## Screening films with (010) faces that contain tungsten for a target density of states near the Fermi level

Goal: a density of states near the Fermi level of 0.88 states/eV per atom, within 0.02 states/eV per atom, among 9 films with (010) faces that contain tungsten. Candidates are run singly with PBEsol in VASP 6.6.1.

The mean nearest-neighbour distance of each candidate is known from earlier calculations and is listed below.

| candidate | crystal structure | film | mean nearest-neighbour distance (Å) |
|---|---|---|---|
| WMo(010) | Imma | 8.9 Å | 2.663 |
| NbW4(010) | Fmmm | 6.7 Å | 2.698 |
| WP2(010) | Cmc2_1 | 11.1 Å | 2.274 |
| VWSi4(010) | Cmmm | 15.6 Å | 2.528 |
| TaW2Mo(010) | Cmm2 | 6.8 Å | 2.703 |
| NbW2Mo(010) | Cmm2 | 6.7 Å | 2.699 |
| W2Si3Ge(010) | Amm2 | 6.9 Å | 2.533 |
| Ta2W3MoSi3(010) | – | 9 Å, Mo at the surface | 2.510 |
| W3Mo(010) | P2_1/m | 8.9 Å | 2.664 |

Earlier results for films with (010) faces that contain tungsten show that those with a larger mean nearest-neighbour distance mostly have a higher density of states near the Fermi level. This guides the choice of the next candidate.

Candidate one, NbW2Mo(010), yields 0.96 states/eV per atom.

WMo(010) follows, chosen for its smaller mean nearest-neighbour distance of 2.663 Å. Result: 0.81 states/eV per atom.

The last two results, joined by a straight line, point to a mean nearest-neighbour distance of about 2.680 Å. Next is W3Mo(010) (2.664 Å): 0.74 states/eV per atom.

W3Mo(010) does not follow the rule of thumb. Its result moved away from the target, so mean nearest-neighbour distance alone does not decide. NbW4(010) follows, chosen for its larger mean nearest-neighbour distance of 2.698 Å. Result: 0.89 states/eV per atom.

The target is met within the tolerance, and this crystal ends the search.